Which of 10 crystals of space group R3m has an effective electron mass of 0.26 mₑ, within 0.02 mₑ? The effective electron mass is calculated with PBEsol in GPAW 26.7.0, one candidate at a time. Before the property calculations, each structure was relaxed with PBE.

Table: minimum direct gap of each candidate, from earlier calculations.

| candidate | minimum direct gap (eV) |
|---|---|
| Sr2IBrCl2 | 4.093 |
| Ge2SnN4 | 0.714 |
| Ga2AsP | 0.715 |
| Li4Y3GaSe8 | 0.629 |
| Pb2SeS | 1.115 |
| CsLiNb2O6 | 3.000 |
| Al2SbAs | 0.324 |
| Zr3Sn2Pb5O15 | 2.398 |
| GaBSbAs | 0.699 |
| ZnSiN2 | 0.608 |

The minimum direct gap serves as a guide here, since earlier results for crystals of space group R3m show that a larger minimum direct gap mostly comes with a larger effective electron mass.

First run: Zr3Sn2Pb5O15, giving 0.63 mₑ. The result is above the target. We move to a smaller minimum direct gap and take Pb2SeS (1.115 eV), which gives 0.54 mₑ. Above the target. Next is Al2SbAs, whose minimum direct gap is smaller at 0.324 eV, with a result of 0.08 mₑ. From the last two results, a linear estimate puts the target near a minimum direct gap of 0.634 eV. The next candidate is therefore Li4Y3GaSe8, with 0.629 eV. It gives 0.34 mₑ. Linear estimate: minimum direct gap ≈ 0.535 eV. Closest remaining candidate: ZnSiN2, at 0.608 eV. Result: 0.20 mₑ. The search for the target of 0.26 mₑ ends without a result. Based on the results and the guiding rule, the minimum direct gap should be between 0.608 eV and 0.629 eV. None of the untried candidates has a value there. The best result was 0.20 mₑ, for ZnSiN2.